# The substitution energy of germanium-doped crystals: looking for a match

Calculations with PBE in Quantum ESPRESSO 7.5 are used to identify which of 13 germanium-doped crystals reaches a substitution energy of 0.855 eV, within 0.200 eV. The candidates are treated one at a time.

For each candidate, the distance to the site's neighbours is already known from previous calculations:

```
candidate  crystal structure                      defect  mean distance to neighbours (Å)
PdPtSi          half-Heusler  Ge-doped, cell of 24 atoms                           2.5362
TiO2                P4_2/mnm  Ge-doped, cell of 24 atoms                           1.9344
AlN                 P6_3/mmc  Ge-doped, cell of 32 atoms                           2.0730
SiO2                P4_12_12  Ge-doped, cell of 24 atoms                           1.7510
MgAl                    R-3m  Ge-doped, cell of 32 atoms                           3.0369
Al4P3N                 P-43m  Ge-doped, cell of 32 atoms                           2.4414
Pd2Si                  P-62m  Ge-doped, cell of 27 atoms                           2.5478
ScAlN2                  C2/m  Ge-doped, cell of 24 atoms                           2.1651
ZrHfSi2O8              I-4m2  Ge-doped, cell of 36 atoms                           1.7465
ScNiSb          half-Heusler  Ge-doped, cell of 24 atoms                           2.6000
ScAl2InN4                 Pm  Ge-doped, cell of 32 atoms                           2.4472
AlBAs2                   R3m  Ge-doped, cell of 28 atoms                           2.5723
GaN                 wurtzite  Ge-doped, cell of 36 atoms                           2.2879
```

The choice of candidates is guided by a trend seen in earlier results for germanium-doped crystals, in which a larger distance to the site's neighbours is mostly accompanied by a lower substitution energy.

The first candidate is Ge-doped SiO2, whose substitution energy comes out as 3.730 eV.

With the value above the target, Ge-doped GaN is chosen for its larger distance to the site's neighbours of 2.2879 Å. Its result is 5.081 eV.

Despite its distance to the site's neighbours, Ge-doped GaN leaves the value further from the target than before. The guide is imperfect, and the search goes on from here. Since the value is too high, the next candidate should have a larger distance to the site's neighbours. Ge-doped ScNiSb, with 2.6000 Å, gives 0.647 eV.

The target should lie near a distance to the site's neighbours of 2.5854 Å, by a straight line through the last two results. Ge-doped AlBAs2 has 2.5723 Å, the nearest value left. The calculation gives -0.424 eV.

The result for Ge-doped AlBAs2 moved away from the target, against the rule of thumb, so the distance to the site's neighbours is evidently not all that counts. The search continues. Since the value is too low, the next candidate should have a smaller distance to the site's neighbours. Ge-doped Al4P3N, with 2.4414 Å, gives 2.164 eV.

Linear estimation gives a distance to the site's neighbours of about 2.5076 Å for the target. Among the candidates left, Ge-doped PdPtSi lies nearest at 2.5362 Å, and its result is 0.807 eV.

This is the crystal the search was meant to find, and it took six runs to reach it.